A search was made among 15 crystals that contain sodium for a band gap of 2.00 eV, within 0.20 eV, with each candidate calculated in turn using WC in FLEUR. Before these calculations, the structures were relaxed with PBE. The mean atomic mass of each candidate was already known and is listed in the following table.

| candidate | mean atomic mass (u) |
|---|---|
| NaYO2 (I4_1/amd) | 35.97 |
| Na4Tl3Cu (P-4m2) | 96.08 |
| Na2HgO2 (I4/mmm) | 55.71 |
| NaScF4 (R-3m) | 23.99 |
| Na2Se (antifluorite) | 41.65 |
| CsNaAu2 (P4/mmm) | 137.46 |
| NaLi2Pb (Heusler) | 61.02 |
| Na2Te (Pnma) | 57.86 |
| NaLaTeSe (R3m) | 92.12 |
| NaAlH4 (I4_1/a) | 9.00 |
| NaCeO2 (I4_1/amd) | 48.78 |
| KNaAu2 (P4/mmm) | 114.01 |
| CsNaPb2F6 (R3) | 68.43 |
| CsKNa2Au4 (Pmmm) | 125.73 |
| Rb2NaBiCl6 (P4/mmm) | 61.56 |

Earlier work on crystals that contain sodium had shown a general tendency for a higher mean atomic mass to accompany a smaller band gap, and the search followed this tendency.

Na2HgO2 was calculated first, and its band gap was found to be 1.65 eV. To raise the result, a candidate with a lower mean atomic mass was selected, namely NaCeO2 (48.78 u). It gave 0.00 eV. The value for NaCeO2 departed from the target rather than approaching it, indicating that factors other than the mean atomic mass were involved. Being too low, the result led to the choice of NaAlH4, a crystal with a lower mean atomic mass of 9.00 u, which yielded 4.47 eV. A straight line through the last two results put the target at a mean atomic mass of about 30.98 u. Of the candidates left, NaYO2 came nearest, at 35.97 u, and it gave 4.12 eV. As the value exceeded the target, the next candidate was Na2Se, whose mean atomic mass was higher at 41.65 u. The result was 1.91 eV. With this result the search was complete, as the crystal met the target.